### Search for the biaxial strain in the (0001) plane at which LaHg2 (P6/mmm) reaches a set density of states near the Fermi level

Aim: the biaxial strain in the (0001) plane that brings the density of states near the Fermi level of LaHg2 (P6/mmm) to 0.758 states/eV per atom, within 0.005 states/eV per atom. Method: PBEsol in Quantum ESPRESSO. The protocol allows runs at -3, -2, -1 and 0 % and at no other settings.

My first calculation is at 0 %, with a result of 0.697 states/eV per atom.

-1 % is my second choice: the first run sat at one end of the available settings and returned a value that was too low, so the remaining options all lie on one side. The run with -1 % gives 0.724 states/eV per atom.

I estimate the target at about -2.3 % with a straight line through the previous two runs. Running at -2 %, the nearest setting, I obtain 0.760 states/eV per atom.

With this the target is met, and I close the search after three runs.